# Finding the share of Al replaced by In that gives ScAl3O6 (Cm) a chosen mean nearest-neighbour distance

This search looks for the share of Al replaced by In at which the mean nearest-neighbour distance of ScAl3O6 (Cm) equals 1.86 Å, to within 0.01 Å. All runs are done with r2SCAN in VASP. The available settings are 0, 33.3, 66.7 and 100 %, and no others can be run.

The first setting is 66.7 %, and it gives 1.98 Å. The value lies above the target. Since the direction is not yet known, a second run follows at 100 %. It gives 2.08 Å. A straight line through the last two runs reaches the target at about 27 %. The nearest available setting is 33.3 %, which gives 1.90 Å. That step went the right way, though not far enough. A run at 0 %, further in the same direction, gives 1.86 Å. This result is close enough to the target, so no further run is needed.